Sought: the share of Cd replaced by Mg that gives Cd6Te3Se2S (Cm) a formation energy of −0.8222 eV/atom ± 0.0300 eV/atom. Method: PET-OMAD-S. Program: UPET 0.3.1. Calculations are available only at 0, 16.7, 66.7, 83.3 and 100 %.

Run 1: 0 %, result −0.4597 eV/atom. The value from the first run, taken at the outermost setting, was too high. This left one side of the range open, and 66.7 % was tried next, with the result −0.8273 eV/atom. The deviation from the target −0.8222 eV/atom is within the tolerance, so the search stops here.